This search looks for the strain along [100] under uniaxial stress giving Si2GeO6 (C222) a volume per atom of 14.81 Å³, with a tolerance of 0.01 Å³. Each run is a rigid-ion Morse calculation in LAMMPS 22 Jul 2025. For reference, the available settings are -1.6, -0.8, 0, +0.8 and +1.6 %, and no others.

A first calculation at −0.8 % comes out at 14.85 Å³. −1.6 % was chosen next because stretching a crystal usually gives it more volume and the last value was too high. It comes out at 14.81 Å³. That is within the tolerance of the target, so the search stops here after two runs.